### Searching crystals that contain germanium for a target longitudinal speed of sound

This section identifies which of 11 crystals that contain germanium has a longitudinal speed of sound of 3.8 km/s, within 0.1 km/s. We calculated candidates one by one with PBEsol in VASP 6.6.1.

The known mean atomic mass of every candidate is listed below.

| candidate | mean atomic mass (u) |
|---|---|
| RbGeI3 (cubic perovskite) | 107.76 |
| Ge3Te2Se (I4/mmm) | 92.01 |
| Ge2TeSe (R3m) | 87.96 |
| Ti3MoGe2 (P-3m1) | 64.14 |
| GeO2 (rutile) | 34.88 |
| SiGe (Cm) | 50.36 |
| Si5GeSn2 (Amm2) | 56.31 |
| MgGeO3 (C2/m) | 28.99 |
| GeSn3S4 (R3m) | 69.62 |
| Ti2Pt2SiGe (P-4m2) | 97.77 |
| LiInGe (half-Heusler) | 64.80 |

The choice of candidates followed a trend from earlier results for crystals that contain germanium. In these, the longitudinal speed of sound mostly falls as the mean atomic mass rises.

The first calculation, for LiInGe, gives 4.3 km/s. The result exceeds the target. Ge2TeSe, with its higher mean atomic mass of 87.96 u, gives 3.8 km/s. The result is within the tolerance, so the search ends with this crystal after two runs.